We next determine the biaxial strain in the (0001) plane that gives W6Mo (R-3) a density of 17.36 g/cm³, within 0.05 g/cm³, through a series of PBE calculations in VASP. Runs are available at 0, +1.5, +3 and +4.5 % and at no other settings.

A first run at +3 % returns 17.00 g/cm³.

The value so far is too low. Since stretching a crystal usually lowers its density, the next run moved to +1.5 %, which gave 17.33 g/cm³.

The result falls within the tolerance, so this setting is the one we keep.